Calculations with r2SCAN, run in the unnamed code, are used here to find which of 13 crystals that contain zinc has a formation energy of -0.89 eV/atom, within a tolerance of 0.06 eV/atom, testing one candidate at a time.

Here is the mean nearest-neighbour distance for each candidate, as found in earlier calculations.

```json
[
  {"candidate": "MgZnHgTe3", "structure": "P3m1", "mean nearest-neighbour distance (Å)": 2.728},
  {"candidate": "MgZn3S4", "structure": "R-3m", "mean nearest-neighbour distance (Å)": 2.542},
  {"candidate": "Mg2ZnCdSe4", "structure": "Pm", "mean nearest-neighbour distance (Å)": 2.525},
  {"candidate": "MgZn3F8", "structure": "Immm", "mean nearest-neighbour distance (Å)": 2.000},
  {"candidate": "SrZn2O3", "structure": "Immm", "mean nearest-neighbour distance (Å)": 2.103},
  {"candidate": "V2Zn5Al", "structure": "C222", "mean nearest-neighbour distance (Å)": 2.670},
  {"candidate": "ZnIn2F4", "structure": "I4/mmm", "mean nearest-neighbour distance (Å)": 2.254},
  {"candidate": "ZnCuO2", "structure": "P-4m2", "mean nearest-neighbour distance (Å)": 1.957},
  {"candidate": "Zn2CdHg3Se3S3", "structure": "P31m", "mean nearest-neighbour distance (Å)": 2.458},
  {"candidate": "Zn2Pb2SeS3", "structure": "P3m1", "mean nearest-neighbour distance (Å)": 2.524},
  {"candidate": "ZnCuAgSiS4", "structure": "I-4", "mean nearest-neighbour distance (Å)": 2.240},
  {"candidate": "Mg2ZnCdSe4", "structure": "P3m1", "mean nearest-neighbour distance (Å)": 2.541},
  {"candidate": "Zn4SiSnO8", "structure": "I-4", "mean nearest-neighbour distance (Å)": 1.833}
]
```

Previous results for crystals that contain zinc point to a pattern. Those with a larger mean nearest-neighbour distance tend to have a higher formation energy, and this pattern steers the search.

Starting with MgZnHgTe3, we find a formation energy of -0.58 eV/atom. The result is above the target. Turning to a crystal with a smaller mean nearest-neighbour distance, we pick MgZn3S4 (2.542 Å) and get -0.93 eV/atom. This is close enough to the target of -0.89 eV/atom, so this crystal is the one the search was looking for, found after two runs.